Mean nearest-neighbour distance of Ag2Au2PdSb (P-4m2) as a function of shear strain between [110] and [001]

The question here is at which shear strain between [110] and [001] the mean nearest-neighbour distance of Ag2Au2PdSb (P-4m2) reaches 2.6859 Å, within 0.0010 Å. We answer it with calculations using LDA in VASP 6.6.1. Keep in mind that runs exist for 0, +1.5, +3 and +4.5 % only.

The search begins with a run at 0 %. The result is 2.7002 Å. With the first run at the edge of the range and its value too high, there is just one direction left. We continue with +1.5 % and obtain 2.6932 Å.

A straight line through the two latest points meets the target at roughly +3.1 %, so the next run is at the nearest available setting, +3 %. It yields 2.6863 Å. The result lies within the tolerance, and no further runs are needed.